Which of the crystals of two elements has the wanted minimum direct gap

The question was which of these 10 crystals of two elements has a minimum direct gap of 0.494 eV, give or take 0.100 eV. I ran the candidates one by one with PBE in Elk. The structures were relaxed first, with r2SCAN. These calculations used them as they were.

The table lists the mean atomic mass of each candidate. These values were known beforehand.

| candidate | structure | mean atomic mass (u) |
|---|---|---|
| Si3Ge | P-4m2 | 39.2 |
| NaBr | rock salt | 51.4 |
| CaO | rock salt | 28.0 |
| CdS | zinc blende | 72.2 |
| RbI | rock salt | 106.2 |
| LiCl | rock salt | 21.2 |
| Bi2O3 | P-3m1 | 93.2 |
| PbS | rock salt | 119.6 |
| ZnO | rock salt | 40.7 |
| La2O3 | P-3m1 | 65.2 |

Earlier results help here. For crystals of two elements, those with a higher mean atomic mass mostly show a smaller minimum direct gap. So the mean atomic mass guides the search.

The first run was for CaO. It gave a minimum direct gap of 4.031 eV. Too high. Next was Bi2O3, with a higher mean atomic mass of 93.2 u. The result was 1.608 eV. The result was above the target. So I went to a higher mean atomic mass and chose RbI (106.2 u). That gave 3.848 eV. RbI went the wrong way, despite the rule of thumb. Mean atomic mass clearly isn't the whole story. The search continued. To lower the result, the search moves to a higher mean atomic mass: PbS, with 119.6 u, gives 0.438 eV. This one fits, so I stopped here.